**Tuning the volume per atom of WSe2 (P6_3/mmc) through the strain along [0001] under uniaxial stress**

The aim is to find the strain along [0001] under uniaxial stress at which WSe2 (P6_3/mmc) has a volume per atom of 19.060 Å³, to within 0.040 Å³. Each run uses PBE+D3(BJ) in GPAW 26.7.0. No setting other than -4.5, -3, -1.5 and 0 % is available for a run.

A first calculation at −3 % yields 19.294 Å³.

The current result is too high, and stretching a crystal usually gives it more volume. This points to −4.5 % as the next setting. The run there gives 19.055 Å³. This meets the tolerance. The search is complete.